## Share of Al replaced by In required for a target Young's modulus in MgAl (R-3m)

This section finds, by PET-MAD-S 1.6 calculations in UPET 0.3.1, the share of Al replaced by In at which the Young's modulus of MgAl (R-3m) comes within 2.00 GPa of 70.27 GPa. Calculations are available only at 0, 25, 50, 75 and 100 %.

An initial calculation at 50 % gives 64.62 GPa. The result lies below the target. To find out which way the value moves, a run at 100 % is made, giving 45.83 GPa. The straight line through the previous two results meets the target at roughly 35 %, so the next run is at 25 %, the closest setting available. It gives 70.82 GPa. This meets the target within the tolerance. No further runs were made.